Crystals that contain indium: looking for a chosen electronic permittivity

Which of 13 crystals that contain indium has an electronic permittivity of 4.0, within 0.2? We calculate the electronic permittivity one candidate at a time with r2SCAN in the unnamed plane-wave code. Below is the minimum direct gap of each candidate, as found in earlier calculations.

```
candidate     structure  minimum direct gap (eV)
Al3In2AsP4          R3m                     2.14
Ga2InP3           I-4m2                     1.62
ScInN2           Pmn2_1                     1.93
CsInS2           I4/mcm                     2.66
ZnIn2SnO6            R3                     1.95
ZnIn2Se4            I-4                     1.50
In2SiGeO7            Cm                     3.19
NbIn2SbO8            Cm                     2.79
Al3Ga2InN6         P31m                     2.62
Y2Sc2Ga2InN7       Imm2                     1.60
Sc2AlInO6            R3                     4.59
Sc4InN5            I4/m                     1.84
ScInF6              R-3                     6.91
```

Among crystals that contain indium, a larger minimum direct gap has mostly gone with a lower electronic permittivity in earlier results. We use that to guide the choice.

Our first calculation is for CsInS2 and gives 4.3. Being too high, this points towards a larger minimum direct gap. The candidate NbIn2SbO8, with a minimum direct gap of 2.79 eV, gives 4.0. That meets the target: NbIn2SbO8 gives 4.0, close enough to 4.0. This took two runs.